Which of these 13 films that contain lithium comes to an ionisation energy of 3.95 eV, within 0.10 eV? Each is calculated in turn with PBEsol using VASP 6.6.1. The table lists the band gap of every candidate, taken from earlier calculations.

```
candidate       crystal structure                     film  band gap (eV)
RbNaLi2O2(100)             Pmn2_1                    5.2 Å           1.44
LiMnPO4(100)                  I-4                   12.1 Å           1.58
LiCuS2(100)                  Pnnm                    5.8 Å           0.94
Li9BiSb2(001)                Immm                    6.9 Å           0.40
KLiZnS2(100)                I-4m2                    5.9 Å           1.41
NaLiCl2(11-20)               R-3m                   11.3 Å           4.75
Li2BrF(11-20)                   –    8 Å, F at the surface           4.87
LiNbO3(11-20)                 R-3                    7.8 Å           3.72
Ba2LiReO6(110)              Fm-3m                    5.7 Å           2.09
Li2ZrN2(10-11)              P-3m1                    5.0 Å           1.58
RbLiSe(100)                P4/nmm                   20.5 Å           2.16
Na3LiS4(11-20)              P-6m2                    8.6 Å           1.28
Na2Li8O5(111)                   –  13 Å, Na at the surface           0.17
```

For films that contain lithium, previous calculations show a trend: the band gap and the ionisation energy mostly rise together. A larger band gap therefore suggests a higher ionisation energy. Starting with LiCuS2(100), we obtain an ionisation energy of 6.33 eV. The result is above the target. We turn to Na2Li8O5(111), whose band gap is smaller at 0.17 eV, and obtain 1.68 eV. A straight line through the last two results puts the target at a band gap of about 0.55 eV. Of the remaining candidates, Li9BiSb2(001) comes nearest, with 0.40 eV, and it gives 3.98 eV. This result lies within the tolerance, which identifies the crystal being searched for.